Target: a volume per atom of 27.60 Å³, within 0.20 Å³, among 13 crystals of space group I-4 that contain tellurium. Method: LDA in VASP, one candidate per run.

The mean atomic mass of each candidate is already known and is listed below.

```
candidate    mean atomic mass (u)
Al2CuAgTe4                     92
VGaAg2Te4                     106
MgZnCd2Te4                    103
ZnIn2Te4                      115
MgZnCdHgTe4                   114
GeSnTe4                       117
GaFeAg2Te4                    106
In2CdTe4                      122
AlGaAg2Te4                    103
Al2CdTe4                       97
GaInAg2Te4                    114
Cu2HgSnTe4                    120
Ga2CdTe4                      109
```

Earlier results for crystals of space group I-4 that contain tellurium show that those with a higher mean atomic mass mostly have a larger volume per atom. This guides the choice of the next candidate.

We start with ZnIn2Te4. Its volume per atom comes out as 31.73 Å³.

The value is too high, so the search turns to a lower mean atomic mass: Al2CdTe4, at 97 u, gives 30.84 Å³.

The result lies above the target, which points to a lower mean atomic mass. The next candidate is Al2CuAgTe4, with 92 u, and it gives 27.67 Å³.

The result matches the target of 27.60 Å³ within the tolerance, and this crystal is the one sought. The search ends after three runs.